### SrCl2 (fluorite): adjusting the biaxial strain in the (001) plane to obtain a set static permittivity

This search looked for the biaxial strain in the (001) plane that gave SrCl2 (fluorite) a static permittivity of 7.32, within 0.06. The static permittivity was calculated with PBEsol, using Quantum ESPRESSO 7.5. Because runs were possible at -2, -1, 0, +1 and +2 % only, the search was restricted to this set of settings.

The first run, at 0 %, gave 7.80. The value was above the target. Since one run could not show the direction, a second run was made at +1 %, which gave 8.10.

The last two runs, joined by a straight line, pointed to about -1.6 %. Since the nearest available setting was -2 %, the run was made there. It gave 7.33. This met the target of 7.32 within the tolerance, so the search was complete.